This exercise finds the strain along [001] under uniaxial stress giving TiSiGe (C2/c) a density of 5.457 g/cm³, within 0.005 g/cm³. All runs are PBE calculations in VASP. Only the settings -1, 0, +1 and +2 % are available for runs.

The first run, at 0 %, gives 5.426 g/cm³.

It is known that stretching a crystal usually lowers its density. The value so far is too low, so the next run uses -1 %, with a result of 5.455 g/cm³. The run at -1 % gives 5.455 g/cm³ and meets the target. In total the search needed two runs.